TaMo (Cmmm): adjusting thickness of a film with (100) faces to reach a prescribed mean nearest-neighbour distance

The question addressed is which thickness of a film with (100) faces brings the mean nearest-neighbour distance of TaMo (Cmmm) to 2.6538 Å, within 0.0030 Å. Answers are obtained from r2SCAN calculations carried out in the unnamed code. Calculations are available only at the following settings: 6.5, 8.1, 9.7 and 11.3 Å.

The search begins at 6.5 Å, where the result is 2.6277 Å.

The first run lay at the limit of the available settings, and its value is too low. Of the settings left, 9.7 Å is taken next. The result is 2.6772 Å.

Between 6.5 Å and 9.7 Å the target must be crossed. The next calculation is accordingly placed at 8.1 Å and gives 2.6544 Å.

This agrees with the target of 2.6538 Å within the tolerance, and the search ends after three runs.